# Finding a target volume per atom among crystals of space group P4/mmm

Among 12 crystals of space group P4/mmm, one with a volume per atom of 39.354 Å³, within 0.700 Å³, was sought. Each candidate was calculated in turn with optB88-vdW in VASP. The table below gives the known mean atomic mass of each candidate.

| candidate | mean atomic mass (u) |
|---|---|
| ZrTiN2 | 41.8 |
| LaY4Mg5 | 61.6 |
| CdPbCl4 | 76.9 |
| NbRh | 97.9 |
| Hf3TaN4 | 96.6 |
| MnPt | 125.0 |
| SrNiO2 | 44.6 |
| Al3NiRh2 | 57.6 |
| CuPd2Sn | 98.8 |
| BaZrAl2O6 | 37.9 |
| CdPbI4 | 137.9 |
| SrCuO2 | 45.8 |

For crystals of space group P4/mmm, earlier results indicated that the volume per atom is mostly larger where the mean atomic mass is higher. This was used to pick candidates. First, CuPd2Sn was calculated, giving 15.805 Å³. Since the value was too low, CdPbI4 was calculated next, as its mean atomic mass of 137.9 u was higher. The result was 39.031 Å³. This was the crystal that had been looked for, and the search ended after two runs.